The target is a density of 7.42 g/cm³ for NbSbTe4 (P-6m2), with a tolerance of 0.01 g/cm³. The strain along [1-100] under uniaxial stress is varied, and each setting is calculated with LDA in the unnamed plane-wave code. Only the values -1.2, 0, +1.2 and +2.4 % can be sampled in the calculations.

A first run at +1.2 % yields 7.35 g/cm³. The last value was too low. It is known that stretching a crystal usually lowers its density. This points to 0 % as the next setting. The run gave 7.38 g/cm³.

A straight line through the last two runs reaches the target at about -1.6 %. The nearest available setting is -1.2 %, which gives 7.42 g/cm³. This value is close enough to the target. The search is complete after three runs.